# Selection of a crystal with a chosen minimum direct gap from crystals that contain bromine

Candidates from a set of 16 crystals that contain bromine are calculated in turn, with revTPSS in VASP 6.6.1, until one has a minimum direct gap within 0.2 eV of 4.6 eV.

For each candidate, the mean nearest-neighbour distance is already available from previous calculations.

```
candidate                   mean nearest-neighbour distance (Å)
CuBr (zinc blende)                                        2.455
Rb2Li2Br2O (I4/mmm)                                       2.596
Cs3SbBr6 (Fm-3m)                                          3.184
Tl3SbBr6 (Fm-3m)                                          3.087
CaCdAsBr (Pmm2)                                           2.705
CsPbBr3 (cubic perovskite)                                3.224
Cs2Ga2Br3Cl3 (Fmm2)                                       2.777
RbBr (rock salt)                                          3.503
NaBr (rock salt)                                          2.996
BaSrBrN (R3m)                                             2.845
Cs2Tl2Br3Cl3 (Fmm2)                                       2.968
Cs2AgAsBr6 (Fm-3m)                                        2.927
Rb2K2Br2O (I4/mmm)                                        2.919
K3SbBr6 (Fm-3m)                                           3.103
CsCaBr3 (cubic perovskite)                                3.104
CsAuBr3 (I4/mmm)                                          2.767
```

Earlier results for crystals that contain bromine show that those with a larger mean nearest-neighbour distance mostly have a larger minimum direct gap. This guides the choice.

The search starts with K3SbBr6, which gives 3.0 eV.

The value lies below the target. Next comes CsPbBr3, which has a larger mean nearest-neighbour distance, namely 3.224 Å, and gives 1.8 eV.

CsPbBr3 does not follow the expected trend, since its result lies further from the target. The mean nearest-neighbour distance is not the only influence. The search is continued. Since the value is too low, the search moves to a larger mean nearest-neighbour distance. RbBr, with 3.503 Å, gives 4.7 eV.

The target was 4.6 eV. This crystal meets it within the tolerance, so the search stops here.